The ionisation energy of SrH2 (fluorite) as a function of thickness of a film with (111) faces, and where it hits the target

At which thickness of a film with (111) faces does the ionisation energy of SrH2 (fluorite) reach 3.91 eV, within 0.02 eV? We answer this with PBEsol calculations in VASP 6.6.1. The geometries were taken from an earlier relaxation with PBE. We can only run the calculations at 6.8, 10.2, 13.5 and 16.9 Å.

At 6.8 Å, the first result is 4.30 eV. The value from the first run, made at the extreme setting, is too high. With only one direction left, we take 13.5 Å next. The result is 3.99 eV. We keep going in the same direction, to 16.9 Å, since the last step did not go far enough. The result is 3.91 eV. The result matches the target within the tolerance, so we stop here.